### Density across crystals of two elements: a search for a target value

We search among 9 crystals of two elements for one with a density of 5.68 g/cm³ within 0.40 g/cm³, computing one candidate at a time with r2SCAN in VASP 6.6.1. Each candidate comes with a known mean atomic mass, as listed here:

| candidate | structure | mean atomic mass (u) |
|---|---|---|
| TaN | P-62m | 97 |
| CuIr | P-1 | 128 |
| SrBi | Cmcm | 148 |
| YP | CsCl type | 60 |
| Ge3N4 | I-43d | 39 |
| TaTe4 | P4/mcc | 138 |
| BaCl2 | Pnma | 69 |
| SnSb | Pmna | 120 |
| Si3Sn2 | Cm | 64 |

Among crystals of two elements, a higher mean atomic mass mostly goes with a higher density, according to earlier results. We use this to pick the next candidate.

For CuIr, the first candidate, we obtain a density of 15.38 g/cm³. Since the result is too high, we go to a lower mean atomic mass: Ge3N4, at 39 u, gives 5.75 g/cm³. The value meets the target of 5.68 g/cm³ within the tolerance, so this crystal is the one we want.